## NbAsO4 (Pna2_1): adjusting strain along [001] under uniaxial stress to reach a set minimum direct gap

Runs with revPBE in GPAW search for the strain along [001] under uniaxial stress that brings the minimum direct gap of NbAsO4 (Pna2_1) to 2.685 eV, within 0.006 eV. Geometries were taken from PBEsol relaxations done before these calculations. The available settings are 0, +0.8, +1.6 and +2.4 %, and nothing in between can be run.

Run one: 0 %, giving 2.765 eV. Already at an end of the range, the first run gave a value that is too high. That leaves settings on one side only. Next is +0.8 %, which gives 2.725 eV. Drawing a straight line through the last two results puts the target at about +1.60 %. The run at +1.6 %, the nearest setting, gives 2.684 eV. Here the search ends, since the result is within the tolerance.